Problem: at which strain along [100] under uniaxial stress does the minimum direct gap of ScInN2 (Cm) reach 0.981 eV, within 0.007 eV? I answer this with PBE calculations in FLEUR. Before these calculations, I relaxed the crystal structures with PBEsol. Only the following settings can be computed: -3.6, -2.4, -1.2 and 0 %.

The first run, at -3.6 %, gives 1.069 eV. Starting from the extreme setting gave a value that is too high, so I move inward to -1.2 %. The result is 0.995 eV.

The result improved but is not there yet, so I continue in the same direction to 0 %, finding 0.962 eV. Since -1.2 % and 0 % are adjacent settings whose results straddle the target of 0.981 eV, and both fall outside the tolerance, no setting succeeds. I report -1.2 % as the closest, with 0.995 eV, and an interpolated estimate of about -0.7 %.

All runs from the steps above are listed below in the order I made them.

| strain (%) | minimum direct gap (eV) |
|---|---|
| -3.6 | 1.069 |
| -1.2 | 0.995 |
| 0 | 0.962 |